Among 12 crystals of space group P3m1, one is sought whose basal-plane phonon-limited electron mobility at 300 K equals 111.92 cm²/(V s) within 20.00 cm²/(V s). The candidates are calculated one after the other with PBEsol in Quantum ESPRESSO. Mobilities combine HSE06 bands (VASP) with GGA electron–phonon couplings (Quantum ESPRESSO). Earlier calculations give the following values of band gap for the candidates.

| candidate | band gap (eV) |
|---|---|
| MgBeSe2 | 2.6 |
| AlBSbP | 0.6 |
| Sc2AlN3 | 2.6 |
| Al2AsP | 1.6 |
| BaGaGeH | 0.1 |
| BaAlSiH | 0.6 |
| B3SbAs2 | 0.6 |
| GaBP2 | 0.2 |
| ZnBeS2 | 2.9 |
| ZnBeSe2 | 2.2 |
| B3BiAs2 | 0.2 |
| ScGaInN3 | 1.6 |

Among crystals of space group P3m1, the basal-plane phonon-limited electron mobility at 300 K has in earlier results mostly fallen as the band gap rises, and the search is guided accordingly.

1. For GaBP2, the first candidate, the calculation gives 467.10 cm²/(V s).
2. The result lies above the target. The next choice is therefore Al2AsP, whose band gap of 1.6 eV is larger. Its result is 269.63 cm²/(V s).
3. Since the value is too high, a candidate with a larger band gap is chosen, namely ZnBeSe2 (2.2 eV). The calculation gives 113.82 cm²/(V s).

This crystal therefore satisfies the condition, and the search ends after three runs.